The question here is which pressure brings the minimum direct gap of SeS2 (C2) to 1.006 eV within 0.030 eV. It is answered with PBE+D3(BJ) calculations in VASP 6.6.1. At settings other than 0, 1, 2 and 4 GPa, no runs could be done.

At 0 GPa, the first calculation gives 1.605 eV.
With the first run at the limit of the range and its value too high, only the settings on the far side were left to try. 1 GPa came next and gave 1.412 eV.
A straight line through the last two runs reaches the target at about 3.1 GPa. The nearest available setting is 4 GPa, which gives 1.000 eV.
This is within the tolerance, so the search ended after three runs.